We want the biaxial strain in the (001) plane at which VAg3O4 (C2/c) has a volume per atom of 13.79 Å³, to within 0.01 Å³. The runs below use PBEsol in SIESTA. Keep in mind that the calculations are available at -2.25, -1.5, -0.75 and 0 % and at no other settings.

At 0 %, the result is 13.88 Å³. At this point the result is too high. It is known that stretching a crystal usually gives it more volume. Following that, the next run uses -0.75 %, and the value there is 13.80 Å³. That meets the target within the tolerance, which ends the search after two runs.